The target was a maximum zone-centre phonon frequency without LO shift of 187.1 cm⁻¹, with a tolerance of 30.0 cm⁻¹, and the candidates were 13 crystals that contain lithium. Each run used MACE-MPA-0 in MACE and covered a single candidate. For every candidate, the mean atomic mass had been known beforehand. The table below gave it.

\begin{tabular}{lr}
\hline
candidate & mean atomic mass (u) \\
\hline
LiLa3Au2O6 (C2/m) & 76 \\
CaLiNiP2 (I-4m2) & 34 \\
Li4SnO4 (P-1) & 23 \\
LiInO2 (P6\_3/mmc) & 38 \\
LiLaRu2O6 (Imm2) & 44 \\
LiAgBrCl (P4/mmm) & 58 \\
Na2LiNbO4 (P-6m2) & 26 \\
Li3InMo2As2O14 (P-1) & 32 \\
KLiNb2S6 (R32) & 42 \\
LiInAsCl (R3m) & 58 \\
CsLiTa2O6 (Fm-3m) & 60 \\
LiTbSn (half-Heusler) & 95 \\
LiSnPb (P6\_3/mmc) & 111 \\
\hline
\end{tabular}

The choice was guided by earlier results for crystals that contain lithium: among them, a higher mean atomic mass mostly came with a lower maximum zone-centre phonon frequency without LO shift. For the first candidate, Li3InMo2As2O14, the calculation gave 898.5 cm⁻¹. The last value exceeded the target, so LiSnPb, with its higher mean atomic mass of 111 u, was calculated next, giving 190.9 cm⁻¹. This crystal fell within the tolerance, so the search was complete after two runs.